Calculations with PET-OMAD-S in UPET are used to find the strain along [001] under uniaxial stress at which Al3AsP2 (Imm2) attains a volume per atom of 21.361 Å³, to within 0.010 Å³. Calculations are available only at the settings -1, 0, +1 and +2 %.

Starting at 0 %, the calculation returns 21.222 Å³. The value obtained so far is too low. Since stretching a crystal usually gives it more volume, the next run uses +2 %, which gives 21.356 Å³. The result therefore matches the target of 21.361 Å³ within the tolerance, and no further runs are needed.